**AlGaIn2O4 (P-31m) and the biaxial strain in the (0001) plane needed for a target mean nearest-neighbour distance**

This search asks which biaxial strain in the (0001) plane gives AlGaIn2O4 (P-31m) a mean nearest-neighbour distance of 2.022 Å, to within 0.001 Å. Each step is a PET-OMAD-S calculation in UPET 0.3.1. Each candidate setting must come from this list: -1.5, -1, -0.5 and 0 %.

The first run, at 0 %, gives 2.025 Å.

The current value is too high. It is known that stretching a crystal usually moves its atoms apart, so the search shifts to −0.5 % and finds 2.022 Å.

That meets the target of 2.022 Å within the tolerance, so no further runs are needed.